# Finding the strain along [001] under uniaxial stress that gives CuCl (zinc blende) a target uniaxial stress

The uniaxial stress of CuCl (zinc blende) depends on the strain along [001] under uniaxial stress, and the task is to find the setting at which it equals 0.25 GPa within 0.02 GPa. All calculations use PBE+D4 in CP2K. The calculations are possible at the settings -2, -1, +1 and +2 % and at no others.

The search begins at −2 %, where the result is −0.24 GPa. More stretching needs more tensile stress, as is known from physics. With the current value too low, this fixes the side on which the next setting lies, and +1 % was therefore run. Its result was 0.12 GPa. By a linear estimate from the two most recent runs, the target lies at about +2.1 %. The calculation at the nearest available setting, +2 %, gives 0.25 GPa. This result lies close enough to the target, so no further runs are needed.